### Which of the crystals of space group C2/m that contain sulfur has the wanted maximum zone-centre phonon frequency without LO shift

Problem: find a crystal among 12 crystals of space group C2/m that contain sulfur with a maximum zone-centre phonon frequency without LO shift of 361 cm⁻¹, within 10 cm⁻¹. Method: calculate the maximum zone-centre phonon frequency without LO shift with PET-OMat-S in UPET 0.3.1, candidate by candidate.

From earlier calculations we know the mean nearest-neighbour distance of each candidate. These values are collected below.

| candidate | mean nearest-neighbour distance (Å) |
|---|---|
| YS2 | 2.5160 |
| Pb3Se2S | 3.0501 |
| Ge3Se2S | 2.7471 |
| MgCo2Sn2S2 | 2.4081 |
| K2BiSbS4 | 2.9150 |
| TaPb2BiS6 | 2.5776 |
| LiZr2S4 | 2.5803 |
| Pb2SeS | 3.0354 |
| Ca4NbSbS8 | 2.5792 |
| Pt2MoSnS8 | 2.4291 |
| Ge6Se5S | 2.7766 |
| Sn3Se2S | 2.9713 |

In crystals of space group C2/m that contain sulfur, as earlier results show, the maximum zone-centre phonon frequency without LO shift is mostly lower where the mean nearest-neighbour distance is larger. This points to which candidate to take.

1. We begin with Sn3Se2S. Its maximum zone-centre phonon frequency without LO shift comes out as 190 cm⁻¹.
2. The value falls short of the target, which points to a crystal with a smaller mean nearest-neighbour distance. LiZr2S4 has 2.5803 Å, and its calculation gives 356 cm⁻¹.

This crystal meets the target of 361 cm⁻¹ within the tolerance, so it is the one we wanted.